Calculations with PBEsol in VASP are used to find the biaxial strain in the (001) plane at which MnFeNi2P2 (Pmn2_1) has a volume per atom of 10.59 Å³, within 0.02 Å³. The available settings are limited to -1, 0, +1 and +2 %.

A first run is made at 0 % and gives 10.66 Å³. Because stretching a crystal usually gives it more volume, and the value so far is too high, the search was moved to -1 %. A value of 10.54 Å³ was found. Neither -1 % nor 0 % gives a result within the tolerance, although the target of 10.59 Å³ lies between them and no setting exists between the two. The best of them is -1 %, at 10.54 Å³. A straight line between their results meets 10.59 Å³ at about -0.6 %.